Among 17 magnesium vacancies in crystals that contain sulfur, one with a defect formation energy of 5.33 eV is wanted, to within 0.10 eV. The defect formation energy is obtained for each candidate in turn with PBEsol, using VASP 6.6.1. The table below gives the maximum shift of a host atom of each candidate, taken from earlier calculations.

```
candidate	crystal structure	defect	max. shift of a host atom (Å)
Mg6TeSe3S2	P3m1	Mg vacancy (next to 3 Se and 1 Te), cell of 47 atoms	0.42
Mg3ZnS3O	Amm2	Mg vacancy (next to 2 O), cell of 31 atoms	0.46
MgHgS2	R3m	Mg vacancy, cell of 27 atoms	0.22
MgCdSeS	Pmm2	Mg vacancy (site 1 of 3), cell of 23 atoms	0.25
Mg4CdS5	R3m	Mg vacancy (site 2 of 4), cell of 29 atoms	0.07
Mg2Zn4Te3S3	P3m1	Mg vacancy (site 2 of 2), cell of 35 atoms	0.27
MgSc2S4	spinel	Mg vacancy, cell of 27 atoms	0.05
MgAg2SiS4	I-4	Mg vacancy, cell of 31 atoms	0.21
Mg2SeS	Cm	Mg vacancy (site 6 of 6), cell of 35 atoms	1.21
Mg2SnPb3S6	P3m1	Mg vacancy (site 1 of 2), cell of 35 atoms	0.33
Mg5ZnS6	Cmmm	Mg vacancy (site 3 of 3), cell of 23 atoms	0.26
Mg6Te4SeS	C2/m	Mg vacancy (site 1 of 2), cell of 35 atoms	0.26
MgCd2SeS2	Cm	Mg vacancy, −2.4% biaxial strain in the (11-20) plane, cell of 23 atoms	0.25
MgZn3S4	P3m1	Mg vacancy, cell of 31 atoms	0.12
Mg8SeS7	P3m1	Mg vacancy (site 8 of 8), cell of 47 atoms	0.09
MgCd2S3	P3m1	Mg vacancy, cell of 23 atoms	0.17
MgAl2S4	Pnma	Mg vacancy, cell of 27 atoms	0.18
```

In earlier results for magnesium vacancies in crystals that contain sulfur, a lower defect formation energy was mostly found where the maximum shift of a host atom was larger. This relation, limited to magnesium vacancies in crystals that contain sulfur, is used to select candidates.

The search starts with the Mg vacancy in Mg5ZnS6, which gives 5.10 eV. Too low, so the search moves to a smaller maximum shift of a host atom. The Mg vacancy in MgAg2SiS4, at 0.21 Å, yields 4.29 eV. The result for the Mg vacancy in MgAg2SiS4 moved away from the target, against the rule of thumb, so maximum shift of a host atom is not all that counts. The search continues. Since the result falls short of the target, the Mg vacancy in MgSc2S4 is chosen next for its smaller maximum shift of a host atom of 0.05 Å. Its value is 5.27 eV. The crystal sought has therefore been found, after three runs.